Screening crystals of space group R3m for a target effective electron mass

Which of 10 crystals of space group R3m reaches an effective electron mass of 0.650 mₑ, within 0.020 mₑ? We compute candidates one by one using r2SCAN+D3(BJ) in GPAW. We take structures that were relaxed beforehand with PBE+D3(BJ), not with the method of these calculations.

The table lists the minimum direct gap of every candidate, taken from earlier calculations.

```
candidate  minimum direct gap (eV)
ZnSiN2                        1.13
AlInPCl                       1.57
GaS                           2.14
HgPbSe2                       0.85
AlAgPCl                       0.93
HgPbS2                        1.42
LiAsNF                        2.78
HgPbTe2                       0.80
BiSbTeSe2                     0.56
LiBiNF                        2.04
```

For crystals of space group R3m, earlier results link a larger minimum direct gap to a larger effective electron mass in most cases. That guides which candidate comes next.

The calculation for HgPbTe2, our first pick, gives 0.254 mₑ.

Too low. We pick LiBiNF with a larger minimum direct gap of 2.04 eV and obtain 0.661 mₑ.

The result meets the target of 0.650 mₑ, so this crystal is the answer.